For Cs2SnCl6 (Fm-3m), we search for the thickness of a film with (110) faces that brings the electron affinity to 3.89 eV, allowing a deviation of 0.03 eV. All runs use HSE06@PBE in GPAW 26.7.0. These calculations start from structures that had already been relaxed with PBEsol. Only the following settings are available for runs: 3.7, 7.3, 11 and 14.6 Å.

We begin at 3.7 Å and obtain 3.50 eV.

An initial calculation at the limit of the range gave a value below the target. Only settings in one direction are therefore left, and 11 Å follows with 4.10 eV.

The results at 3.7 Å and 11 Å bracket the target. A run at 7.3 Å, between the two, yields 3.90 eV.

That is within the tolerance, and the search is complete.